The question here is which biaxial strain in the plane normal to [111] gives KZnF3 (cubic perovskite) a minimum direct gap of 5.24 eV, within 0.02 eV. It is answered by a series of PBEsol calculations in the unnamed code. Calculations are available only at the settings 0, +0.5, +1, +1.5, +2 and +2.5 %.

A first calculation at 0 % gives a value of 5.52 eV.

First run: extreme setting, value too high. Only the settings on one side remain, so +1.5 % comes next. Result: 5.32 eV.

A linear estimate from the last two results places the target near +2.10 %. The closest setting that can be used is +2 %, and it yields 5.25 eV.

Since this value is within the tolerance of the target value, no further runs are needed.